Candidates from films that contain arsenic for a required electron affinity

Candidates: 12 films that contain arsenic. Wanted: an electron affinity of 4.758 eV, allowing 0.030 eV. Each is calculated in turn with WC in GPAW. The crystal structures used here come from relaxations done with PBEsol. The candidates and their band gaps, known from earlier runs:

```
candidate,crystal structure,film,band gap (eV)
Al2Ga3AsP4(010),Cm,3.9 Å,1.88
In2AsN(11-20),R3m,7.7 Å,0.36
Cd2AsCl(11-20),P3m1,6.6 Å,0.99
Ga4SbAsN2(11-20),–,"7 Å, Sb at the surface",0.57
AgAsO2(001),C2,18.9 Å,2.24
Ga2AsN(11-20),–,"7 Å, As at the surface",0.63
Ga4AsPN2(11-20),–,"7 Å, P at the surface",0.65
Ga3InSbAs3(010),Cm,6.3 Å,0.17
AlAs(10-10),wurtzite,6.9 Å,1.53
GaBSbAs(11-20),R3m,7.7 Å,0.56
In3SbAsP(100),Imm2,10.9 Å,0.54
InAs(10-10),wurtzite,14.9 Å,0.39
```

Guide for the search: among films that contain arsenic, the band gap and the electron affinity have mostly moved in opposite directions in earlier results, a larger band gap going with a smaller electron affinity.

1. Started with AlAs(10-10). Its electron affinity comes out at 3.893 eV.
2. That is below the target. Moved to a smaller band gap with InAs(10-10), at 0.39 eV. Result: 4.454 eV.
3. Too low, so next a crystal with a smaller band gap: Ga3InSbAs3(010) (band gap 0.17 eV), which gives 4.759 eV.

Match found: this is the crystal that was looked for. Search closed.